Using rVV10 in VASP 6.6.1, I went through 13 crystals that contain titanium one at a time to find one with a density of 2.958 g/cm³, allowing 0.100 g/cm³. For every candidate the mean atomic mass was already available, as listed below.

| candidate | mean atomic mass (u) |
|---|---|
| BaTiO3 (cubic perovskite) | 46.64 |
| TiAlI6 (R3) | 104.53 |
| TiFeTe4 (P2/m) | 102.35 |
| TiAl2 (Immm) | 33.94 |
| PbTiO3 (P4mm) | 60.61 |
| HfTiS6 (Pm) | 52.34 |
| Ti3VSe2S6 (P3m1) | 45.40 |
| Ti2VSi4Ge2 (C222) | 44.92 |
| Ti2TaSi4Ge2 (C222) | 59.36 |
| TiTe2 (R3m) | 101.02 |
| TiPBr (P3m1) | 52.91 |
| Ti2MnSe2S4 (P3m1) | 48.54 |
| TiCoCl6 (R3) | 39.94 |

Earlier results for crystals that contain titanium showed that those with a higher mean atomic mass mostly had a higher density, so I used that to guide the choice.

The search began with TiTe2, for which I got 5.871 g/cm³. Since the value was too high, I went for Ti2MnSe2S4, with a lower mean atomic mass of 48.54 u. It came out at 4.015 g/cm³. The result was above the target, so the next candidate needed a lower mean atomic mass. I chose TiCoCl6 (39.94 u), which gave 2.945 g/cm³. Since that was close enough to 2.958 g/cm³, this crystal was the one sought.